Which crystal should we pick? The candidates are 17 crystals that contain gallium. The goal is a longitudinal speed of sound of 8.863 km/s, within 0.100 km/s. We compute the longitudinal speed of sound of each candidate separately, with PBEsol in the unnamed code.

We already know the mean nearest-neighbour distance of every candidate from earlier calculations. Here they are.

| candidate | structure | mean nearest-neighbour distance (Å) |
|---|---|---|
| NbGaCl6 | R-3 | 2.42 |
| AlGa2Sb3 | I-4m2 | 2.65 |
| GaIn3As2P2 | P-4m2 | 2.52 |
| Al2Ga3Sb4As | Imm2 | 2.60 |
| Al3GaSb3P | R3m | 2.51 |
| Al3GaO6 | R-3 | 1.87 |
| Al4Ga2Sb3AsP2 | Pm | 2.47 |
| Sc3GaIn2N6 | C2/m | 2.21 |
| AlGaIn2Sb4 | P-4m2 | 2.71 |
| Ga2SbAs | P3m1 | 2.51 |
| Al3Ga2AsP4 | R3m | 2.37 |
| GaIn2SbAs2 | I-4m2 | 2.60 |
| GaCo | CsCl type | 2.46 |
| AlGa2Sb2As | Imm2 | 2.52 |
| GaAgSe2 | I-42d | 2.47 |
| AgGaS2 | P3m1 | 2.43 |
| V3Ga2WC2 | P3m1 | 2.18 |

For crystals that contain gallium, past results show a trend. When the mean nearest-neighbour distance is larger, the longitudinal speed of sound is mostly lower. We let this guide the search.

Our first calculation is for Ga2SbAs. It gives 4.386 km/s. Since the value is too low, a crystal with a smaller mean nearest-neighbour distance is chosen next. This is Al3GaO6, with 1.87 Å, and it gives 8.931 km/s. This crystal is the one we were looking for.